Among 9 crystals that contain cadmium, I searched for one with an effective electron mass within 0.01 mₑ of 0.06 mₑ, calculating the candidates one at a time with PBEsol in VASP.

The following table shows, for every candidate, the minimum direct gap known from earlier calculations.

```
candidate           minimum direct gap (eV)
Mg3Cd2O5 (I-4m2)                       0.89
Mg2Cd4Se3S3 (P3m1)                     1.08
MgZn2CdSe4 (Amm2)                      1.19
BeCd2HgSe4 (Pmm2)                      0.40
RbCdCO3F (P-6m2)                       1.67
Hf2ZnCdO6 (R3)                         3.52
Cd6TeSe5 (R3)                          0.48
Mg2Cd2Te3Se (C2)                       1.37
MgScGa3CdO8 (R3m)                      2.40
```

Among crystals that contain cadmium, earlier results show that those with a larger minimum direct gap mostly have a larger effective electron mass. I used this to guide the choice.

I started with Mg3Cd2O5, which gives 0.24 mₑ. Too high, so I looked for a smaller minimum direct gap and took BeCd2HgSe4 (0.40 eV). The result is 0.06 mₑ. This is the crystal sought, with a value that matches 0.06 mₑ within the tolerance.